**Finding a crystal with a given formation energy among crystals that contain lithium**

Among 9 crystals that contain lithium, we looked for one with a formation energy of -0.842 eV/atom, allowing 0.090 eV/atom, and evaluated the candidates one by one with PBE in VASP 6.6.1.

For each candidate the volume per atom is already known from earlier calculations:

```
candidate,structure,volume per atom (Å³)
KLiSnN2,P-4m2,17.6
Na2LiSbO4,P-6m2,13.5
LiTaGeO5,Pnma,12.6
LiAg2Sn,Heusler,18.7
Li4Nd6Mn12Pd,Im-3m,19.7
NaLiTiCoO4,Cm,10.2
RbLiTa2O6,Pmm2,13.2
Cs2LiAlI6,P4/mmm,41.8
LiAg3O2,Ibam,14.5
```

Earlier results for crystals that contain lithium show that those with a larger volume per atom mostly have a higher formation energy, which guides the choice among these candidates. A first calculation for Li4Nd6Mn12Pd yields a formation energy of 0.273 eV/atom. This is too high, so we turned to a crystal with a smaller volume per atom: NaLiTiCoO4, whose volume per atom is 10.2 Å³, gives -2.036 eV/atom. Joining the last two results by a straight line suggests a volume per atom of roughly 15.1 Å³. The closest remaining candidate is LiAg3O2, at 14.5 Å³, which yields -0.604 eV/atom. A straight line through the last two results puts the target at a volume per atom of about 13.8 Å³. Of the remaining candidates, Na2LiSbO4 (13.5 Å³) comes nearest, and it gives -1.321 eV/atom. Taken together, the results so far and the rule guiding the search place the wanted crystal at a volume per atom between 13.5 Å³ and 14.5 Å³, but none of the remaining untried candidates falls in that range. The closest result was that of LiAg3O2, at -0.604 eV/atom, so the search ends here after four runs without a match.